This section searches 11 crystals that contain magnesium for an effective electron mass of 0.23 mₑ within 0.01 mₑ. Each candidate is calculated in turn with PBE in SIESTA 5.4.2.

The table below collects the band gap of every candidate from earlier calculations.

```
candidate,structure,band gap (eV)
Mg2Cd2SeS3,P3m1,1.3
MgZnSn2O6,Cm,1.3
MgGe2O5,P-1,2.0
MgZnSn2O6,R3,1.8
LuYMgO4,I4mm,3.2
MgZn4O5,R3m,1.1
Mg2SiGeN4,Pc,3.1
Mg6Te5Se,P-3m1,0.4
LuMgScO4,I4mm,2.6
MgAl2Se4,spinel,2.0
MgZn2HgSe2S2,P1,1.1
```

Earlier results establish a rule that holds for crystals that contain magnesium: the band gap and the effective electron mass mostly rise together. This rule steers the search. Our first calculation, for MgZn2HgSe2S2, gives an effective electron mass of 0.12 mₑ. We continue with MgZnSn2O6 (R3), whose band gap is larger at 1.8 eV, because the last result is too low. This yields 0.22 mₑ. The value lies within the tolerance, so this is the crystal in question and no further candidates need checking.